Crystals of space group C2/m screened for a given volume per atom

It is to be determined which of 12 crystals of space group C2/m reaches a volume per atom of 11.484 Å³, with a tolerance of 0.600 Å³. The calculations are run one candidate at a time in UPET, with PET-OMat-S. Already available for all candidates is the mean atomic mass, as listed below.

| candidate | mean atomic mass (u) |
|---|---|
| Hf5SnN6 | 91.27 |
| Ge3Te2Se | 92.01 |
| FeNi7 | 58.34 |
| Ta8Nb2C5 | 112.90 |
| Ba2SrCaLi4Bi4 | 105.50 |
| Hf2TiNbC4 | 68.22 |
| Al5Cu4Pt | 58.42 |
| Zr2HfTiN4 | 58.10 |
| Ti5MoC6 | 33.95 |
| Zr4CN3 | 52.37 |
| Sr2CdTeO6 | 51.12 |
| AlAg | 67.43 |

Among crystals of space group C2/m, a higher mean atomic mass has mostly been found together with a larger volume per atom in earlier results. The choice of the next candidate was guided by this.

The search is started with Hf5SnN6. Its volume per atom is found to be 12.379 Å³. Too high a value is found, so the search moves to a lower mean atomic mass. For Hf2TiNbC4, with 68.22 u, 11.662 Å³ is obtained. With this, the sought crystal is found, and no further candidates were calculated.